Screening crystals that contain aluminium for a given minimum direct gap

Which of 8 crystals that contain aluminium has a minimum direct gap of 5.4 eV, within 0.1 eV? To answer this, candidates are calculated one after another using G0W0@PBE in VASP 6.6.1. The geometries used here are not relaxed with the same method as the properties. They come from an earlier relaxation with r2SCAN+D3(BJ). The search is guided by the mean atomic mass, which is already known for all candidates:

| candidate | mean atomic mass (u) |
|---|---|
| Al2TeSe (P3m1) | 65.13 |
| Al4PN3 (P-6m2) | 22.62 |
| Al4TeSeS2 (P3m1) | 47.33 |
| Al4Se3S (P3m1) | 47.11 |
| AlSe (C2/m) | 52.98 |
| AlB5N6 (P-62m) | 13.76 |
| Al2TeSe (P6_3mc) | 65.13 |
| Al2SeS (P-3m1) | 41.25 |

Earlier results for crystals that contain aluminium show that those with a higher mean atomic mass mostly have a smaller minimum direct gap, and this guides the choice of candidates.

The search starts with Al2TeSe (P6_3mc), which gives 2.3 eV.

With the value below the target, a candidate with a lower mean atomic mass is needed, and AlB5N6 (13.76 u) gives 5.4 eV.

The result is within tolerance of the target, which identifies this as the crystal sought.